Searching among crystals of space group Pm-3n for a chosen density

The task is to find which of 10 crystals of space group Pm-3n has a density of 7.81 g/cm³, give or take 0.60 g/cm³. Each candidate is calculated in turn with LDA, using VASP. The following table shows the mean atomic mass of each candidate, a property available before the search begins.

```
candidate  mean atomic mass (u)
V                          50.9
Ca                         40.1
V3Si                       45.2
B                          10.8
C                          12.0
Pb                        207.2
Pt                        195.1
Sn                        118.7
Ta                        180.9
Si                         28.1
```

For crystals of space group Pm-3n, earlier results suggest a useful rule: where the mean atomic mass is higher, the density is mostly higher too. This helps decide which candidate to try.

We start with V3Si. Its density is 6.13 g/cm³. This is too low, so the next candidate should have a higher mean atomic mass: V, with 50.9 u. It gives 6.59 g/cm³. The result is below the target. Turning to a crystal with a higher mean atomic mass, we pick Sn (118.7 u) and get 7.45 g/cm³. With this, the target of 7.81 g/cm³ is met within the tolerance, and the search among the crystals is over.